Runs with PBEsol in the unnamed plane-wave code are used to locate the biaxial strain in the (001) plane at which the density of ZnCoTe2 (P-4m2) equals 6.066 g/cm³, within 0.009 g/cm³. Settings that can be run are limited to -1.5, 0, +1.5 and +3 %.

The first calculation, at 0 %, yields 6.183 g/cm³. Value too high at this point. Because stretching a crystal usually lowers its density, the correction points toward +3 %. Run at +3 %: 6.067 g/cm³. That meets the target 6.066 g/cm³ within tolerance. Search stopped after two runs.